### Choosing a crystal with a set transverse speed of sound from a group of crystals of space group R-3m

This search looked for a crystal among 14 crystals of space group R-3m with a transverse speed of sound of 1.6 km/s, within 0.1 km/s. The transverse speed of sound was computed one candidate at a time, with PET-OMat-S in UPET. For each candidate, the volume per atom was known from earlier calculations. The values were as follows.

```
candidate,volume per atom (Å³)
LaMg2Co9,13.89
Zr2Si3GeN8,10.57
Sn2SeS,26.36
Cu2SeS,15.59
Ti3Co4Pt,12.93
ZrSn3S8,24.35
LaPd2Si,20.38
YPt3B,16.34
SrGaAg2,25.19
Ni4Pt,12.04
HgSnSe2,26.03
CoCu3,11.55
FeMo3,14.73
K2Pb3Bi,36.91
```

For crystals of space group R-3m, earlier results had shown that a larger volume per atom mostly went with a lower transverse speed of sound. The next candidate was chosen with this in mind.

The first calculation was for K2Pb3Bi, and the result was 1.1 km/s.

Since the result was below the target, I moved to a smaller volume per atom and took HgSnSe2 (26.03 Å³). This gave 0.9 km/s.

For HgSnSe2, the result went the wrong way, against the rule of thumb. The volume per atom was therefore not the whole story, and the search continued. To bring the value up, a candidate with a smaller volume per atom was needed. The choice was LaPd2Si, at 20.38 Å³, and its result was 1.6 km/s.

This matched the target of 1.6 km/s, and the search was stopped.